The aim is to find the biaxial strain in the (0001) plane at which the strain normal to the plane of Rb3Sb (P6_3/mmc) reaches −1.088 %, to within 0.200 %. The strain normal to the plane is calculated with CHGNet 0.3.0 in the chgnet package. Calculations are available only at the following settings: -2.4, -1.2, +1.2 and +2.4 %.

Starting at −2.4 %, the result is 1.645 %. As the result to date is too high, and because a crystal that is stretched in a plane usually gets thinner across it, the search moves to +1.2 %. This gives −1.051 %. This is within the tolerance, and the search ends after two runs.